Search among crystals that contain sulfur for a prescribed band gap

Among 14 crystals that contain sulfur, a crystal with a band gap of 1.51 eV, within 0.08 eV, was sought. The band gap was calculated for one candidate at a time with PBEsol+D3 in SIESTA. Atomic positions and cell parameters were taken from earlier relaxations with PBE+D3(BJ).

The mean atomic mass of each candidate, known beforehand, is listed below.

| candidate | mean atomic mass (u) |
|---|---|
| Bi2S3 (C2/m) | 103 |
| As2S3 (C2/m) | 49 |
| Ga4Se3S (P3m1) | 68 |
| SnSeS (P3m1) | 77 |
| GaS (P6_3/mmc) | 51 |
| ZnGa2S4 (spinel) | 48 |
| Sn2Se3S (C2/m) | 84 |
| ZnGa2S4 (I-4) | 48 |
| BiSbS3 (C2/m) | 85 |
| GeSeS (P3m1) | 61 |
| ZnGa2S4 (P-42m) | 48 |
| ZnGa2S4 (I-42m) | 48 |
| Sn3Se2S4 (P-1) | 71 |
| In2SeS (P-3m1) | 85 |

Within crystals that contain sulfur, earlier results link a higher mean atomic mass to a smaller band gap in most cases. The candidates were chosen on this basis.

The calculation for In2SeS, taken first, yields 0.49 eV. The result is too low. The next candidate, GeSeS, has a lower mean atomic mass (61 u) and gives 0.00 eV. The result for GeSeS moved away from the target, contrary to the rule of thumb, so the mean atomic mass alone does not determine the outcome. The search was continued. Since the value falls short of the target, ZnGa2S4 (I-4) was taken next because of its lower mean atomic mass of 48 u. The result is 2.53 eV. A straight line through the last two points reaches the target at a mean atomic mass of about 53 u. Among the candidates not yet calculated, GaS (51 u) is closest and yields 1.50 eV. With this result within the tolerance, the search is complete. It required four runs.